Among 9 crystals that contain barium, one is sought with an elastic constant C12 of 23 GPa, within 2 GPa. Since each elastic constant C12 must be calculated with PET-OMAD-S in UPET 0.3.1, the candidates are taken one by one.

The mean nearest-neighbour distance of each candidate is known from earlier calculations and is listed in the following table.

\begin{tabular}{lrr}
\hline
candidate & structure & mean nearest-neighbour distance (Å) \\
\hline
BaGaGeH & P3m1 & 2.141 \\
Ba2Sb & I4/mmm & 3.530 \\
BaCdWMoO8 & I-4 & 1.913 \\
Ba3PbO & Pm-3m & 2.940 \\
Ba2TiSbS6 & P-3m1 & 2.639 \\
BaTe & rock salt & 3.472 \\
BaSrZr2O6 & P4/mmm & 2.241 \\
Ba2HgH6 & I4/mmm & 2.229 \\
Ba2CuBrO2 & R-3m & 2.317 \\
\hline
\end{tabular}

Since earlier results for crystals that contain barium show that a larger mean nearest-neighbour distance mostly comes with a lower elastic constant C12, the candidates are chosen with this in mind.

Starting with BaSrZr2O6, the elastic constant C12 is found to be 76 GPa. The result exceeds the target. The next candidate therefore has a larger mean nearest-neighbour distance: Ba2Sb (3.530 Å), which gives 11 GPa. A straight line through the last two results puts the target at a mean nearest-neighbour distance of about 3.292 Å. Of the remaining candidates, BaTe comes nearest (3.472 Å), and it gives 9 GPa. For BaTe, the value moved away from the target, contrary to the rule of thumb. Evidently the mean nearest-neighbour distance does not decide the outcome alone, and the search goes on. Since the value lies below the target, Ba3PbO follows, with its smaller mean nearest-neighbour distance of 2.940 Å. It yields 24 GPa. The result falls within the tolerance, and the search among the crystals stops here after four runs.